A search among crystals of three elements for a given band gap

The goal is a band gap of 5.64 eV, within 0.30 eV. We test 9 crystals of three elements one by one, using TASK in VASP. The structures come from an earlier relaxation with rVV10.

For each candidate, the known mean atomic mass is given below.

| candidate | structure | mean atomic mass (u) |
|---|---|---|
| Sb2P2S3 | R-3m | 57 |
| Pb2SO | Pmc2_1 | 116 |
| H3CCl | P2_1/c | 10 |
| ZnCoTe2 | P-4m2 | 95 |
| H3CF | P2_1/c | 7 |
| Bi2Sb2S3 | R-3m | 108 |
| ZnCoS2 | P-4m2 | 47 |
| CrCoTe2 | P-4m2 | 92 |
| FeCoTe2 | P-4m2 | 92 |

Earlier results for crystals of three elements show that a higher mean atomic mass mostly goes with a smaller band gap. This guides the choice.

We start with CrCoTe2. It gives 0.00 eV.

Below the target, the search moves to a lower mean atomic mass and takes H3CCl (10 u). This gives 6.87 eV.

This is too high, so a crystal with a higher mean atomic mass is next: ZnCoS2, with 47 u. It gives 1.10 eV.

The search found no matching crystal. Judging by the results and the guiding rule, the wanted mean atomic mass lies between 10 u and 47 u. The untried candidates all fall outside these limits. Of the computed crystals, H3CCl came nearest, at 6.87 eV.